At which strain along [0001] under uniaxial stress does Y2C (R-3m) reach a density of 4.54 g/cm³, to within 0.01 g/cm³? This is settled by PBE calculations run in VASP. Of all possible settings, only -3, -1.5, 0, +1.5 and +3 % can be used in a run.

First run at 0 %: 4.56 g/cm³.

Current result is too high, and stretching a crystal usually lowers its density. That points to +1.5 %, which comes out at 4.51 g/cm³.

Closing this search with no hit. Best result is 4.56 g/cm³ from 0 %. The target, 4.54 g/cm³, falls between the results for the adjacent settings 0 % and +1.5 %, and a straight line between them would reach it near +0.6 %.